Using CP2K 2026.2 with PBE+D4, the density of states near the Fermi level is calculated for one candidate at a time, to find which of 13 crystals that contain indium has a value of 0.16 states/eV per atom, within 0.01 states/eV per atom. Before these calculations, the crystal structures were relaxed with PBEsol, which is another method.

The following table gives the mean atomic mass of all candidates, which is known beforehand.

```
candidate  structure  mean atomic mass (u)
InCu4          P-6m2                  73.8
InAu4          P-6m2                 180.5
InAg4          P-6m2                 109.3
GaIn2As2N       Imm2                  77.2
In2SbN           R3m                  91.4
In5Te3S2      I4/mmm                 102.1
GaInSb2           Cm                 107.0
GaIn2AsN2       Imm2                  67.0
In2AsN          P3m1                  79.6
AlInTeC          R3m                  70.4
GaInAsN           Pm                  68.4
Lu6ZnInC2     P4/mmm                 125.4
InBSbN           R3m                  65.3
```

The choice of candidates was guided by a trend seen in earlier results for crystals that contain indium: those with a higher mean atomic mass mostly have a higher density of states near the Fermi level.

1. The search starts with Lu6ZnInC2, which gives 0.68 states/eV per atom.
2. Since the result is above the target, a crystal with a lower mean atomic mass is chosen next. This is InBSbN, whose mean atomic mass is 65.3 u, and it gives 0.12 states/eV per atom.
3. A linear estimate points to a mean atomic mass of about 69.6 u. Among the remaining crystals, AlInTeC is closest (70.4 u). For it, 0.27 states/eV per atom is found.
4. The value is too high. The next choice is therefore GaIn2AsN2, which has a lower mean atomic mass of 67.0 u, and its result is 0.16 states/eV per atom.

This matches the target of 0.16 states/eV per atom within the tolerance, so the search among the crystals ends here.